The question is this. At which biaxial strain in the (0001) plane does the in-plane stress of SiC (P6_3mc) reach 12.74 GPa, within 1.00 GPa? We answer it with calculations using PET-OMAD-S+D3(BJ) in UPET. The choice is restricted. Runs are possible at -2.4, -1.2, +1.2 and +2.4 %, and not at values in between.

A first calculation at -2.4 % gives -15.38 GPa. Here the result is too low. Since more stretching needs more tensile stress, we can tell where to look rather than guess. The next run uses +1.2 %, and it yields 6.79 GPa. From the last two points, a straight line predicts the target at roughly +2.2 %. At +2.4 %, the nearest available setting, we get 12.90 GPa. That is close enough to 12.74 GPa, and we can stop here.